## Adjusting thickness of a film with (110) faces to reach a specified minimum direct gap in InAs (zinc blende)

At which thickness of a film with (110) faces does the minimum direct gap of InAs (zinc blende) reach 0.772 eV, within 0.020 eV? Calculations with PBE in VASP are used to find it. The choice of setting is restricted to 6.6, 8.8, 10.9 and 13.1 Å.

The search begins at 6.6 Å, which gives 0.829 eV. Too high at the extreme setting, so the next run moves inward. At 8.8 Å the result is 0.780 eV. At 8.8 Å, the result is 0.780 eV, which meets the target of 0.772 eV. This took two runs.